Calculations with CHGNet 0.3.0 in the chgnet package locate the biaxial strain in the (001) plane that brings the mean nearest-neighbour distance of Ba2Ti2Co2As4O (I4/mmm) to 2.517 Å, within 0.002 Å. Results are available solely for -1.2, 0, +1.2 and +2.4 %.

At -1.2 % the result is 2.505 Å.

With the current value too low, the search moves to 0 %, because stretching a crystal usually moves its atoms apart. This setting gives 2.517 Å.

This meets the target within the tolerance and concludes the search.